We search among 13 crystals that contain barium for one with a bulk modulus of 182.11 GPa. A difference of 6.00 GPa is allowed. Each candidate is calculated in turn with PBEsol in GPAW. Below is the formation energy of each candidate, as found in earlier calculations.

| candidate | structure | formation energy (eV/atom) |
|---|---|---|
| BaMg2Sb2 | P-3m1 | −0.78 |
| Ba2TaAlO6 | P4/mmm | −3.03 |
| BaTiO3 | cubic perovskite | −3.18 |
| BaS | rock salt | −2.13 |
| Ba3Ge2 | P4_32_12 | −0.57 |
| BaSrAlGa3 | P3m1 | −0.42 |
| BaLi3GaTe4 | P-43m | −0.68 |
| BaSrHfTiO6 | F-43m | −3.29 |
| Ba2TeS5 | Cmm2 | −1.14 |
| BaLi2S2 | P-3m1 | −1.62 |
| BaScGeH | P-6m2 | −0.59 |
| Ba3GeSe4 | P4/mmm | −1.47 |
| BaSrMo2O8 | I-4 | −2.59 |

Earlier results hold a useful hint for crystals that contain barium. Those with a higher formation energy tend to have a lower bulk modulus. So the formation energy guides the search.

Our first choice is BaS. The calculated bulk modulus is 46.28 GPa. This is too low. So we pick a crystal with a lower formation energy: BaSrHfTiO6, with −3.29 eV/atom. It gives 177.92 GPa. With this crystal the search is complete.